Calculations with PBEsol, run in SIESTA 5.4.2, are used to find the biaxial strain in the (001) plane that gives NiAg2Sn (Pm) a density of 9.75 g/cm³ within 0.02 g/cm³. Runs can be carried out at the following settings only: 0, +1.2, +2.4 and +3.6 %.

A first run is made at +3.6 %. It gives 9.49 g/cm³. The value obtained is too low. Physically, stretching a crystal usually lowers its density. The search accordingly proceeds to +1.2 %, with a result of 9.74 g/cm³. This meets the target: at +1.2 %, the value is 9.74 g/cm³. In all, two runs were made.